The question was at which share of Sb replaced by As the mean nearest-neighbour distance of Al5InSb6 (Pm) comes to 2.68 Å, within 0.01 Å. I answered it by calculations with r2SCAN in VASP. Runs are possible only at the following settings: 0, 16.7, 66.7, 83.3 and 100 %.

At 16.7 %, the first calculation gave 2.62 Å.

The result is too low, but a single run cannot indicate the direction. A second run at 0 % gave 2.68 Å.

With this result the target is met within the tolerance, after two runs.